Search over strain along [100] under uniaxial stress for a target mean nearest-neighbour distance in Nb2AsP (Pc)

Using UPET with PET-OMAD-S, we look for the strain along [100] under uniaxial stress at which the mean nearest-neighbour distance of Nb2AsP (Pc) comes to 2.5308 Å, to within 0.0008 Å. Runs are possible only at -1.5, -1, -0.5 and 0 %.

With −1 % as the starting point, the value is 2.5366 Å. Next is −1.5 %, chosen because stretching a crystal usually moves its atoms apart and the value so far is too high. It gives 2.5303 Å. This falls within the tolerance, so the search for 2.5308 Å ends with two runs. Exactly 2.5308 Å would correspond, by interpolation, to about −1.460 %.